# Finding the pressure at which KScAg4O4 (I-4m2) reaches a target lattice parameter a

This section determines which pressure brings the lattice parameter a of KScAg4O4 (I-4m2) to 5.309 Å within 0.020 Å, using r2SCAN in VASP. Calculations are available only at 0, 5, 10 and 20 GPa.

A first calculation at 0 GPa yields 5.484 Å. It is known that pressure usually shortens the lattice parameters. Given a result that is too high, the search continued with 5 GPa, which gave 5.303 Å. The result is close enough to 5.309 Å to lie within the tolerance, so the search stops here.